# A search over biaxial strain in its plane for a chosen minimum direct gap of HfTeS (single layer)

Calculations with HSE06@PBE in GPAW 26.7.0 were used to determine at which biaxial strain in its plane the minimum direct gap of HfTeS (single layer) came to 1.533 eV, within 0.010 eV. Prior to these calculations, PBE had been used to relax the crystal structures. Runs were possible at 0, +0.75, +1.5 and +2.25 % and at no intermediate or further settings.

Starting at +2.25 %, the first result was 1.609 eV. Since the first run was at the limit of the range and gave too high a value, every remaining candidate lay on one side of it. The following run used +0.75 % and returned 1.450 eV. Drawing a straight line through the last two results placed the target near +1.53 %. The closest setting available was +1.5 %, and it gave 1.530 eV. This met the target within the tolerance, which concluded the search.